# Tuning the volume per atom of CdZnS2 (P-4m2) by biaxial strain in the (001) plane

I want to know at what biaxial strain in the (001) plane the volume per atom of CdZnS2 (P-4m2) comes to 21.796 Å³, within 0.040 Å³, and I determine this from PBEsol calculations run in Quantum ESPRESSO. The settings open to me are -2.4, -1.2, 0, +1.2 and +2.4 %. Nothing in between can be run.

The first run, at -1.2 %, gives 21.614 Å³. Status: the value is too low. From physics, stretching a crystal usually gives it more volume. I therefore ran +1.2 % next, which returned 21.971 Å³. The straight line through the last two results meets the target at about 0.0 %. At 0 %, the closest setting, the result is 21.804 Å³. That meets the target within tolerance. I ended the search after three runs.

For reference, I have collected all runs in the table that follows, in the order in which they were made.

```
strain (%),volume per atom (Å³)
-1.2,21.614
1.2,21.971
0,21.804
```